Target lattice parameter b of GaIn3N4 (Cm): search over share of In replaced by Al

For GaIn3N4 (Cm), the share of In replaced by Al is to be found at which the lattice parameter b equals 3.34 Å to within 0.02 Å. The question is answered by calculations with PET-OMAD-S, using UPET. No settings other than 0, 33.3, 66.7 and 100 % were considered in the calculations.

First, a run at 100 % is performed, giving 3.13 Å. The extreme setting used first gave too low a value. Consequently, only the settings on one side were left to be tried, and the run with 66.7 % followed, yielding 3.23 Å. A linear estimate through the last two results gives about 30 %. The closest available setting, 33.3 %, is used next and yields 3.33 Å. The deviation from the target is within the tolerance. The search was therefore closed.